## Screening crystals that contain platinum for a given degree of spin polarisation near the Fermi level

Using VASP with LDA, we calculate the degree of spin polarisation near the Fermi level of 11 crystals that contain platinum one at a time until one comes within 2.0 % of 43.0 %. For reference, the following table lists the mean nearest-neighbour distance of each candidate, taken from earlier calculations.

```
candidate          mean nearest-neighbour distance (Å)
Al2CoPt (Heusler)                                 2.54
Fe3Co4Pt (I4/mmm)                                 2.40
Fe3Ni4Pt (I4/mmm)                                 2.46
PtRu7 (P4/mmm)                                    2.63
MnPt (CsCl type)                                  2.61
Fe3Pt (R-3m)                                      2.50
FePd3Pt4 (P-4m2)                                  2.68
FeCoNiPt (P2/m)                                   2.52
FeNiPtIr (P2/m)                                   2.58
TaMnAlPt (F-43m)                                  2.63
FeNi4PdPt2 (Pmmm)                                 2.51
```

Looking at earlier results for crystals that contain platinum, a larger mean nearest-neighbour distance usually comes with a lower degree of spin polarisation near the Fermi level. The search makes use of this.

1. First up is Al2CoPt, which gives 27.7 %.
2. Too low, so a smaller mean nearest-neighbour distance is called for. The next choice is Fe3Ni4Pt, at 2.46 Å, and it yields 43.8 %.

That settles it: this is the crystal the search set out to find.